Goal: one of 12 films that contain tellurium with an electron affinity of 3.01 eV, within 0.05 eV. Candidates are calculated singly with r2SCAN in GPAW 26.7.0. The band gap of each candidate is known from earlier calculations and is listed below.

```
candidate        crystal structure    film  band gap (eV)
MgCdTe2(11-20)                P3m1   4.6 Å           3.05
HgCdTe2(11-20)                 R3m   7.0 Å           1.37
BaTeS2(100)                P-42_1m   3.6 Å           1.23
ZnCdTe2(11-20)                P3m1   4.4 Å           2.87
Rb2TeCl6(111)                Fm-3m  18.3 Å           2.82
AgInTe2(110)                 I-42d   6.8 Å           1.27
MgCdHgTe3(010)                Imm2   9.2 Å           1.70
Ge2TeSe(010)                    Cm   8.1 Å           0.97
Zn3Te2Se(11-20)               P3m1   4.3 Å           2.89
Ge2Sb2Te5(010)                  Cm   6.0 Å           0.90
Sn2TeSe(11-20)                R-3m   8.7 Å           0.89
Tl2CdGeTe4(100)              I-42m  12.5 Å           1.05
```

For films that contain tellurium, earlier results link a larger band gap to a lower value of electron affinity in most cases. I pick candidates with this in mind.

The search begins with Ge2Sb2Te5(010). Its electron affinity is 3.73 eV. The result is above the target. Next is MgCdHgTe3(010), with a larger band gap of 1.70 eV, which gives 3.85 eV. The result for MgCdHgTe3(010) moved away from the target, against the rule of thumb, so the band gap is not all that counts. I continue the search. Since the result was above the target, I moved to MgCdTe2(11-20), with a larger band gap of 3.05 eV, and got 3.02 eV. The result lies within the tolerance, so this crystal is the one sought.